This search finds the strain along [100] under uniaxial stress that brings the uniaxial stress of Ti3CrC2N2 (Cmmm) to 4.65 GPa, with a tolerance of 0.50 GPa. All runs were done with PBEsol in VASP. Only the settings -1, -0.5, +0.5 and +1 % can be used here, so any value in between has to be judged from these runs.

The first run, at +0.5 %, gives 2.24 GPa.

At this point the result is too low. It is known that more stretching needs more tensile stress. Following that, the next run uses +1 %, and the value there is 4.42 GPa. This is acceptably close to the target of 4.65 GPa, so the search is complete.